Using PBEsol in VASP, candidates among 12 point defects in crystals that contain nitrogen are calculated one by one until one has a change in volume per atom within 0.3 % of 3.0 %. Given data: the distance to the site's neighbours of every candidate, taken from earlier calculations.

```
candidate	crystal structure	defect	mean distance to neighbours (Å)
ZnSiN2	R3m	C-doped, −1.2% biaxial strain in the (0001) plane, cell of 28 atoms	1.7290
W4MoN5	P-6m2	Ta-doped, cell of 40 atoms	2.1901
TiN	rock salt	6.25% Zr	2.1732
AlGa2PN2	Cm	25% Hg	2.3035
AlB2N3	I-4m2	Cd-doped, cell of 30 atoms	2.0463
SiGeN2O	Cm	Cl-doped, cell of 30 atoms	2.2480
NbN	WC type	25% Bi	2.4216
Hf3Si3N8	R3	S-doped, cell of 28 atoms	2.2490
ZrTi3N4	Pm-3m	Hf-doped, cell of 32 atoms	2.1380
Al2GaP2N	P3m1	Ge-doped, cell of 24 atoms	2.2058
InN	zinc blende	Sn-doped, cell of 32 atoms	2.0960
Ta2NbN3	P3	8.33% Sb	2.3069
```

To choose the next candidate, use the trend seen earlier for point defects in crystals that contain nitrogen: those with a larger distance to the site's neighbours mostly have a larger change in volume per atom.

First comes C-doped ZnSiN2. Its change in volume per atom is 0.6 %.

To bring the value up, Cd-doped AlB2N3 is taken next, since its distance to the site's neighbours is larger (2.0463 Å). The result is 2.9 %.

Match found. The search is complete after two runs.